Search among 13 crystals of space group R3 for one with a minimum direct gap of 5.514 eV, with a tolerance of 0.200 eV. The minimum direct gap of each candidate is calculated in turn, with G0W0@PBE in VASP. For the structures, a prior PBE relaxation was used.

Below, each candidate with its mean atomic mass, which is known beforehand.

| candidate | mean atomic mass (u) |
|---|---|
| Mg2TiSiO6 | 22.1 |
| LaScAlBiO6 | 51.6 |
| NaLiNb2O6 | 31.2 |
| LiTi2SbS6 | 41.7 |
| Sc2AlGaO6 | 28.3 |
| MgHf2ZnO6 | 54.3 |
| NaLiNbPS6 | 34.6 |
| ZnCdSn2O6 | 51.1 |
| TaNbCu2O6 | 49.7 |
| Y3ScO6 | 40.8 |
| MgZnSn2O6 | 42.3 |
| Al3InO6 | 29.2 |
| Li2NbBiO6 | 41.2 |

For crystals of space group R3, past results show a higher mean atomic mass usually together with a smaller minimum direct gap. Candidates are picked accordingly.

First candidate: NaLiNbPS6, with a minimum direct gap of 2.066 eV. Since this falls short, a candidate with a lower mean atomic mass is chosen: Mg2TiSiO6 (22.1 u), which returns 5.756 eV. Too high. Next is Sc2AlGaO6, which has a higher mean atomic mass (28.3 u), giving 6.296 eV. The result for Sc2AlGaO6 moved away from the target, against the rule of thumb, so mean atomic mass is not all that counts. The search goes on. With the value too high, NaLiNb2O6 comes next for its higher mean atomic mass of 31.2 u, and it gives 4.765 eV. The linear estimate from the last two results is a mean atomic mass of about 29.8 u. Of the crystals left, Al3InO6, at 29.2 u, is nearest, and it gives 5.647 eV. After five runs, Al3InO6 hits the target of 5.514 eV with 5.647 eV.